## Searching crystals with the zinc-blende structure for a chosen band gap

The task: find, among 14 crystals with the zinc-blende structure, a crystal whose band gap equals 3.19 eV to within 0.20 eV. HSE06 calculations in VASP 6.6.1 handle one candidate at a time. The calculations start from structures already relaxed with r2SCAN.

For each candidate, the mean atomic mass is already known:

| candidate | mean atomic mass (u) |
|---|---|
| TiN | 30.9 |
| AlN | 20.5 |
| CdSe | 95.7 |
| SnC | 65.4 |
| CuCl | 49.5 |
| BAs | 42.9 |
| MgO | 20.2 |
| ZnSe | 72.2 |
| GaN | 41.9 |
| HgSe | 139.8 |
| BeS | 20.5 |
| HgTe | 164.1 |
| SiC | 20.0 |
| GeC | 42.3 |

Among crystals with the zinc-blende structure, a higher mean atomic mass mostly goes with a smaller band gap, according to earlier results. This guides our choice of candidates.

We start with HgSe, which gives 0.00 eV.

Too low, so we turn to a lower mean atomic mass and pick CuCl (49.5 u). The result is 2.40 eV.

The result falls short of the target. Next comes AlN, whose mean atomic mass is lower at 20.5 u, and it yields 4.58 eV.

Fitting a straight line to the last two results places the target at a mean atomic mass of about 39.0 u. GaN, at 41.9 u, is the closest of those left, and its result is 3.05 eV.

That matches the target 3.19 eV within the tolerance, and the search stops at this crystal after four runs.